From a set of 10 crystals of space group Cm, a crystal with an effective hole mass of 0.455 mₑ, allowing a deviation of 0.010 mₑ, is to be found. Each candidate is calculated individually in ABINIT 10.8.3 at the PBE level.

Earlier calculations provide the minimum direct gap for each candidate. These values are collected below.

| candidate | minimum direct gap (eV) |
|---|---|
| Al2GaIn2P5 | 1.48 |
| ZnCd3Se4 | 0.60 |
| Al3GaB2P6 | 0.71 |
| AlGa6As5P2 | 0.70 |
| Mg3ZnSe4 | 2.00 |
| AlGa2N3 | 2.41 |
| MgCd7Te5Se3 | 0.60 |
| AlGa5N6 | 2.08 |
| GaIn3P4 | 0.48 |
| Ga2B3P2N3 | 1.85 |

For crystals of space group Cm, it is known from earlier results that a larger minimum direct gap is mostly accompanied by a larger effective hole mass. This trend is used to select the next candidate.

1. The calculation of Al2GaIn2P5 is carried out first and gives 0.243 mₑ.
2. The last result falls short of the target. A candidate with a larger minimum direct gap is therefore calculated: AlGa2N3 (2.41 eV), which yields 0.668 mₑ.
3. Drawing a straight line through the last two points, the target should sit near a minimum direct gap of 1.94 eV. Mg3ZnSe4 is nearest among those left, with 2.00 eV, and comes out at 0.450 mₑ.

With this result inside the tolerance, the crystal is identified as the one sought, after three runs.